## Which of the crystals of four elements has the wanted minimum direct gap

The question was which of these 13 crystals of four elements has a minimum direct gap of 1.5 eV, give or take 0.1 eV. I ran the candidates one by one with PBE+D3(BJ) in GPAW 26.7.0. All crystal structures come from an earlier relaxation with PBE. Each candidate's mean atomic mass was already available:

| candidate | structure | mean atomic mass (u) |
|---|---|---|
| ZnSnAsP | I2_12_12_1 | 72.5 |
| Al2Ga4Sb3P3 | Pmm2 | 65.9 |
| ZnGeAsP | I2_12_12_1 | 61.0 |
| Al2Ga4As3P3 | Cm | 54.2 |
| Mg6ZnCdO8 | C2/m | 28.2 |
| Sn4BiSb3O14 | R-3m | 57.9 |
| Mg2Zn2TeSe3 | P3m1 | 68.0 |
| Al2GaIn2P5 | Cm | 50.8 |
| AlCuAsBr | I2_12_12_1 | 61.3 |
| LiCdPO4 | I-4 | 30.6 |
| AlInSbP | Pmm2 | 73.6 |
| Cs2Pb2I3Cl3 | Pmmm | 116.7 |
| ZnAlInO4 | Imma | 38.7 |

For crystals of four elements, earlier results show a clear trend. A higher mean atomic mass usually means a smaller minimum direct gap. So I picked candidates with that in mind.

First up was Al2Ga4Sb3P3. The result was 0.3 eV. That is too low, so I picked a crystal with a lower mean atomic mass: ZnAlInO4, at 38.7 u. It gave 2.0 eV. From the last two results, a linear estimate suggests a mean atomic mass of about 46.7 u. So I ran Al2GaIn2P5, whose mean atomic mass of 50.8 u is closest. That gave 1.5 eV. This one fits, so I stopped here.